The task is to tune the biaxial strain in the (001) plane for Mg6ZnSnSe8 (C2/m) until its volume per atom is 20.8 Å³, give or take 0.1 Å³. Each run is a PBE calculation in VASP 6.6.1. The available settings are -3, -2, -1 and 0 %. No other values can be run.

Starting at 0 % gives 21.6 Å³. The current result is too high. We know that stretching a crystal usually gives it more volume. So we move to -2 %. The result there is 21.1 Å³.

From the last two runs, a linear estimate gives about -3.2 %. The closest setting we can use is -3 %. This gives 20.8 Å³. The tolerance is met, and no further run is needed.